# Finding the pressure that gives AlB7N8 (Cm) its wanted band gap

We ask at which pressure the band gap of AlB7N8 (Cm) reaches 2.25 eV, within 0.01 eV, and answer this with calculations using r2SCAN+rVV10 in VASP. Before these calculations, the crystal structures had been relaxed with PBE+D3(BJ). We restrict the runs to 0, 1, 2 and 4 GPa, and no intermediate settings are computed.

A first run at 0 GPa returns 2.30 eV.

With the first run at the edge of the range and its value too high, every remaining candidate lies on one side. The search turns to 1 GPa and obtains 2.25 eV.

This meets the target of 2.25 eV within the tolerance, so no further runs are needed.